The search covers 16 point defects in crystals that contain nitrogen. The goal is a change in volume per atom of 10.94 % within 0.30 %, calculated for each candidate in turn with MACE-MPA-0 in MACE 0.3.16. The following table shows, for each candidate, the distance to the site's neighbours that earlier calculations report.

| candidate | crystal structure | defect | mean distance to neighbours (Å) |
|---|---|---|---|
| MgSiN2 | Pna2_1 | Se-doped, cell of 32 atoms | 2.261 |
| Ti2NbN3 | I4/mmm | W-doped, cell of 30 atoms | 2.139 |
| AlGa2N3 | Cm | 25% Mg | 2.059 |
| Li2PNO6 | R32 | 25% Pt | 2.262 |
| Zr3CN2 | P-3m1 | Pb-doped, cell of 24 atoms | 2.433 |
| ZrHf2Ti3N6 | P2/m | 16.7% S | 2.465 |
| WMo3N4 | P-3m1 | 16.7% Bi | 2.752 |
| Mg2SiSnN4 | I-4 | Ag-doped, cell of 32 atoms | 2.247 |
| ScGa2InN4 | Pm | C-doped, cell of 32 atoms | 2.092 |
| Sc3In2N5 | C2/m | Ti-doped, cell of 30 atoms | 2.197 |
| Zr2HfTi2N5 | Cm | B-doped, cell of 30 atoms | 2.286 |
| Hf3CN2 | P2/m | S-doped, cell of 24 atoms | 2.433 |
| InN | wurtzite | P-doped, cell of 36 atoms | 2.461 |
| Hf3Nb5N8 | Pmm2 | C-doped, cell of 32 atoms | 2.232 |
| Cd2Co3Cu3N2 | P-4m2 | 8.33% Mn | 1.906 |
| Al4GaInN6 | P3m1 | Ge-doped, cell of 36 atoms | 1.924 |

The choice follows a trend from earlier results for point defects in crystals that contain nitrogen. Where the distance to the site's neighbours is larger, the change in volume per atom is mostly larger as well.

The first candidate is Ti-doped Sc3In2N5, and its change in volume per atom comes out as -2.06 %.

That is too low, so the next candidate has a larger distance to the site's neighbours: WMo3N4 with 16.7% Bi, with 2.752 Å. It gives 10.74 %.

The value is close enough to 10.94 %, so this crystal is the answer.